Search over pressure for a wanted band gap of NaLiI6O16 (P-4)

The aim of this search is to find the pressure at which the band gap of NaLiI6O16 (P-4) reaches 2.67 eV, within 0.02 eV. Each setting is checked by a calculation with PBE in the unnamed plane-wave code. No runs can be made between the listed settings, which are 0, 2.5, 5 and 10 GPa.

A first calculation at 0 GPa yields 3.10 eV.
With the starting setting at the edge of what is available and its result above the target, the search can only proceed in one direction. It moves to 2.5 GPa, where the calculation returns 2.93 eV.
Drawing a straight line through the two most recent results puts the target near 6.3 GPa, so the next run uses the closest available setting, 5 GPa, and obtains 2.83 eV.
The linear estimate from the last two runs is about 9.0 GPa. Taking the nearest available setting, 10 GPa, the calculation gives 2.67 eV.
This meets the target within the allowed tolerance, and the search ends with four runs in total.